We are looking for a crystal among 16 crystals of three elements whose minimum direct gap is 1.03 eV, to within 0.10 eV. Each candidate is calculated with G0W0@PBE in VASP, one after the other. The crystal structures were relaxed beforehand with rev-vdW-DF2, a different method from the one used for these values.

To guide the choice, the table gives the mean atomic mass of every candidate, which we already have.

```
candidate         mean atomic mass (u)
Ge4Se3S (Pm)                        70
ZnSnO2 (Cmc2_1)                     54
B3AsN2 (Cm)                         23
B3PN2 (Cm)                          15
Ge2IN (Pmn2_1)                      72
AlBN2 (Pmma)                        16
Sn2OF2 (C2/m)                       58
Mo4Te5Se3 (Pm)                     105
Sn3PbO4 (Cm)                        78
WMo3Se8 (Pmm2)                      92
GeSiC2 (P-6m2)                      31
WMo3Te8 (Pmm2)                     124
Ga2Cd2O5 (P-3m1)                    49
LaTeCl (P6_3mc)                    101
BaSn3O4 (Cm)                        70
ZnGeO2 (Cmc2_1)                     43
```

A useful guide comes from earlier results for crystals of three elements: where the mean atomic mass is higher, the minimum direct gap is mostly smaller.

The search begins with LaTeCl, with a minimum direct gap of 4.11 eV.

The target lies lower, so we went to a crystal with a higher mean atomic mass: WMo3Te8, at 124 u, which gives 1.07 eV.

This crystal meets the target within the tolerance, so no further candidates were needed after two runs.